Identifying, among crystals of space group P6_3/mmc, a crystal with a given shear modulus

Among 9 crystals of space group P6_3/mmc, a crystal with a shear modulus of 13.66 GPa, within 1.00 GPa, was sought by calculating the shear modulus of one candidate after another with rev-vdW-DF2 in CP2K.

The volume per atom of each candidate is known from earlier calculations and is listed in the following table.

| candidate | volume per atom (Å³) |
|---|---|
| WMo3S8 | 17.87 |
| InSe | 30.61 |
| WO2 | 11.44 |
| MoTe2 | 26.50 |
| MoS2 | 18.01 |
| NbP | 19.36 |
| InTe | 37.23 |
| RuS2 | 17.72 |
| InS | 26.98 |

Among crystals of space group P6_3/mmc, a larger volume per atom has in earlier results mostly gone with a lower shear modulus, which served as a guide in choosing the next candidate.

The search begins with NbP, which gives 37.41 GPa. The value being too high, the search turns to InS, which has a larger volume per atom (26.98 Å³). Its calculated value is 15.93 GPa. The result lies above the target, and the search moves to a larger volume per atom. For InSe (30.61 Å³) the calculation yields 13.31 GPa. Its result meets the target of 13.66 GPa within the tolerance, which identifies it as the crystal sought.